# Screening of crystals that contain vanadium for a target maximum atomic spin moment

Calculations with r2SCAN in the unnamed code were performed for one candidate at a time, to identify which of 13 crystals that contain vanadium has a maximum atomic spin moment of 1.143 μB within 0.050 μB. The calculations used crystal structures that had been relaxed with PBE+D3(BJ). The table below lists the density of states near the Fermi level of each candidate as known from earlier calculations.

```
candidate	structure	DOS within 0.2 eV of the Fermi level (states/eV per atom)
VSe2	CdI2 type	0.4
VWSeS3	P3m1	0.1
VMoS4	P-6m2	0.1
V2Se3S	P3m1	0.2
LaVTe2Se2	P-6m2	0.4
HfVS4	C2/m	0.3
V2TeSe2S	P3m1	0.3
VWTeS3	P3m1	0.3
ScVI6	P-31m	0.7
VWS4	P-6m2	0.1
VWSe4	P-6m2	0.1
ScVF6	P-31m	0.7
ScVTe2Se2	P-6m2	0.5
```

Within crystals that contain vanadium, earlier results link a higher density of states near the Fermi level to a larger maximum atomic spin moment in most cases. The candidates were chosen on this basis.

The first candidate is V2Se3S, with a maximum atomic spin moment of 0.975 μB.

The value lies below the target. HfVS4, whose density of states near the Fermi level is higher at 0.3 states/eV per atom, was calculated next and gives 1.127 μB.

With this result within the tolerance, the search is complete. It required two runs.